Finding the share of In replaced by Al at which GaIn5Se6 (single layer) has the required lattice parameter a

At which share of In replaced by Al does the lattice parameter a of GaIn5Se6 (single layer) reach 3.803 Å, within 0.010 Å? This is answered with PBEsol calculations in GPAW. Calculations can be carried out only at the following settings: 0, 40, 60, 80 and 100 %.

At 80 %, the first run gives 3.770 Å. A second run at 60 % is needed, as the value is too low and one point does not show the direction. It gives 3.804 Å. Here the result falls within the tolerance, which concludes the search.